Aim: to find the strain along [1-100] under uniaxial stress at which the uniaxial stress of ZnS (wurtzite) reaches -1.4 GPa, within 0.3 GPa. Method: PET-OMAD-S calculations in UPET. The available settings are limited to -3, -1.5, +1.5 and +3 %, and each run uses one of these.

The first run is made at -3 % and gives -2.8 GPa. At this stage the result is too low, and more stretching needs more tensile stress. Setting +1.5 % is therefore run next. It gives 1.4 GPa. The last two runs, joined by a straight line, place the target at about -1.5 %. At -1.5 %, the nearest setting available, the result is -1.4 GPa. This is within the tolerance, and the search ends.

The runs described above are listed below in the order in which they were carried out.

```
strain (%),uniaxial stress (GPa)
-3,-2.8
1.5,1.4
-1.5,-1.4
```